We look for the strain along [11-20] under uniaxial stress that gives HfTi4CN4 (R3m) a density of 7.198 g/cm³, to within 0.007 g/cm³. Each run is a PET-MAD-S 1.6 calculation in UPET 0.3.1. Only a limited set of settings is available. It consists of -2, -1, 0, +1 and +2 %.

The search begins at 0 %, with a result of 7.181 g/cm³. Our value is too low. Because stretching a crystal usually lowers its density, the search moves toward −2 %. That run gives 7.254 g/cm³. Results at −2 % and 0 % bracket the target. We try −1 %, which lies between them, and get 7.217 g/cm³. The search ends without a match. Settings −1 % and 0 % are neighbours, and 7.198 g/cm³ falls between their results. Both miss the tolerance. Of the two, 0 % comes closest at 7.181 g/cm³. Linear interpolation puts the target near −0.5 %.